### Tuning the formation energy of NbMoSe4 (single layer) through the share of Se replaced by S

This section asks which share of Se replaced by S gives NbMoSe4 (single layer) a formation energy of -0.947 eV/atom, within 0.009 eV/atom. Each run is a SevenNet-l3i5 calculation in SevenNet. Runs are only possible at the following settings: 0, 25, 50, 75 and 100 %.

A first calculation at 25 % yields -0.800 eV/atom. The result lies above the target. To learn which way to go, we add a run at 75 %, which gives -0.905 eV/atom. A straight line through the last two runs reaches the target at about 95 %. The nearest available setting is 100 %, which gives -0.950 eV/atom. That is within the tolerance, so the search stops here.